The target is a density of 5.1 g/cm³, within 0.1 g/cm³. The candidates are 12 crystals that contain tellurium. One candidate at a time is calculated with PBEsol in VASP.

The following table lists each candidate with its mean atomic mass.

| candidate | mean atomic mass (u) |
|---|---|
| LiSbTe2 (Pnnm) | 96.0 |
| Ga4GeSb2Te (I-42m) | 90.3 |
| Zn6Te5Se (C2) | 92.4 |
| TlAuTe2 (I-4m2) | 164.1 |
| Sc6CoTe2 (P-62m) | 64.9 |
| Ga3CuP2Te2 (P-4m2) | 73.7 |
| Ga2TeSeS (Cc) | 75.6 |
| Pd4Te3Se4S (P1) | 96.4 |
| NiPdTe2Se2 (P2) | 96.4 |
| Zn6Te3SeS2 (P31m) | 76.5 |
| Sc2GeTe2Se2 (P1) | 82.2 |
| KPTeH2O3 (Cm) | 31.0 |

Among crystals that contain tellurium, a higher mean atomic mass mostly goes with a higher density. This rule comes from earlier results. It is used to pick the next candidate.

The search starts with Zn6Te5Se. The result is 5.7 g/cm³. This is above the target. The next candidate should have a lower mean atomic mass. The choice is Sc2GeTe2Se2 (82.2 u), which gives 5.4 g/cm³. The last two results, joined by a straight line, suggest a mean atomic mass of about 72.0 u. Among those left, Ga3CuP2Te2 (73.7 u) is closest, and it gives 5.3 g/cm³. The linear estimate from the last two results is a mean atomic mass of roughly 56.7 u. Sc6CoTe2, with 64.9 u, is the closest of those left, and its result is 5.2 g/cm³. This crystal is the one that was looked for.